Which of 12 crystals that contain tin has a maximum zone-centre phonon frequency without LO shift of 796 cm⁻¹, within 20 cm⁻¹? To answer this, the maximum zone-centre phonon frequency without LO shift is calculated candidate by candidate at the PET-OMat-S level using UPET.

The candidates are listed below together with their mean nearest-neighbour distance, as obtained in earlier calculations.

| candidate | structure | mean nearest-neighbour distance (Å) |
|---|---|---|
| NaLaSn2S6 | P4/mmm | 2.72 |
| Mn3Co3Sn2 | P-4m2 | 2.68 |
| CuAuSn2 | Imm2 | 2.68 |
| HfGe2Sn | P-4m2 | 2.67 |
| CuAg3Pd2Sn2 | Amm2 | 2.85 |
| Si6Sn5C | Cm | 2.35 |
| Ta2ZnSn | Pmmm | 2.84 |
| Si11Sn | R3 | 2.38 |
| Sr2TiSnO6 | Fm-3m | 2.15 |
| Y2MgAu2Sn | P3m1 | 2.87 |
| Mo3Ge5Sn2 | I-4m2 | 2.55 |
| AgSn3 | P-6m2 | 3.10 |

In the case of crystals that contain tin, earlier work shows that a larger mean nearest-neighbour distance is largely associated with a lower maximum zone-centre phonon frequency without LO shift, and the search is steered accordingly. The initial calculation, for Si11Sn, returns a maximum zone-centre phonon frequency without LO shift of 496 cm⁻¹. As this falls short of the target, a crystal with a smaller mean nearest-neighbour distance is chosen next: Sr2TiSnO6, with 2.15 Å, which gives 794 cm⁻¹. As this matches the target within the tolerance, the crystal sought has been found and the search terminates.